Tuning the transverse strain of HgO (Pnma) by strain along [100] under uniaxial stress

The transverse strain of HgO (Pnma) should come to 0.71 %, within 0.07 %. I search over the strain along [100] under uniaxial stress, with rev-vdW-DF2 in VASP 6.6.1. I can only run the calculation at -1.5, -0.75, +0.75 and +1.5 %.

The first run, at −0.75 %, gives 0.34 %. The value so far is too low. Since a crystal that is stretched in one direction usually shrinks across it, I moved to −1.5 %, which gave 0.69 %. This is close enough to 0.71 %. The search ends after two runs.